The aim is to find the pressure at which the phonon-limited electron mobility at 300 K of SrSe (rock salt) reaches 72.99 cm²/(V s), within 2.00 cm²/(V s). This is determined by calculations with PBEsol in Quantum ESPRESSO. For the mobility, the bands were fitted to HSE06 in VASP, and the electron–phonon couplings come from a GGA in Quantum ESPRESSO. No settings other than 0, 2, 4 and 8 GPa are accessible in the calculations.

The first run, at 2 GPa, gave 62.03 cm²/(V s). Being below the target, this value calls for a second run to show which way to go. At 8 GPa, 91.07 cm²/(V s) was obtained. From a straight line through the last two points, the target is expected at approximately 4.3 GPa, so the nearest available setting, 4 GPa, was used next, giving 71.86 cm²/(V s). This lies within the tolerance, and the search was completed.